Search among crystals that contain copper for a given transverse speed of sound

This search covers 14 crystals that contain copper, and the aim is a transverse speed of sound of 1.843 km/s within 0.050 km/s. Candidates are calculated one by one with r2SCAN in the unnamed code. The following table gives the mean atomic mass of each candidate, which is already known.

| candidate | mean atomic mass (u) |
|---|---|
| ZnCu2SnSe2S2 (Fmm2) | 66.66 |
| In2CuBiSe2 (I-4m2) | 110.02 |
| Cu2HgSnTeSeS2 (Cm) | 89.64 |
| CuO (P4_2/mmc) | 39.77 |
| CdCu2SiTe4 (Aem2) | 97.25 |
| NaCu2 (cubic Laves) | 50.03 |
| In4Cu4Te3SeS4 (P1) | 81.47 |
| Ga2CuPS2 (I-4m2) | 49.68 |
| Cu2HgGeTeSeS2 (Cm) | 83.88 |
| AlCuRu2 (I-4m2) | 73.17 |
| NiCu2Ag (I4/mmm) | 73.41 |
| Ni7Cu (Fm-3m) | 59.30 |
| BeCu3S4 (P-43m) | 40.99 |
| CuAgRu (P3m1) | 90.83 |

Earlier results for crystals that contain copper show that those with a higher mean atomic mass mostly have a lower transverse speed of sound, and this guides the choice.

First in line is Ga2CuPS2, whose transverse speed of sound is 3.188 km/s. The value lies above the target, so the search turns to a higher mean atomic mass and takes In2CuBiSe2, at 110.02 u. This gives 1.681 km/s. A straight line through the last two results puts the target at a mean atomic mass of about 103.53 u. Of those left, CdCu2SiTe4 comes nearest (97.25 u), and it gives 1.818 km/s. With this result, the crystal sought has been found.